**Target density for Al2PN (P3m1) and the pressure that yields it**

Search for Al2PN (P3m1): at what pressure is the density equal to 2.870 g/cm³, within 0.008 g/cm³? Each run is an r2SCAN+D3(BJ) calculation in GPAW. Runs are available only at 0, 2.5, 5 and 7.5 GPa.

First run: 7.5 GPa, giving 2.921 g/cm³. The value so far is too high. Since pressure raises the density, the next setting is 2.5 GPa. It gives 2.821 g/cm³. By a straight line through the last two results, the target lies near 5.0 GPa. So the next run is at 5 GPa. It gives 2.872 g/cm³. This meets the target of 2.870 g/cm³. No further runs.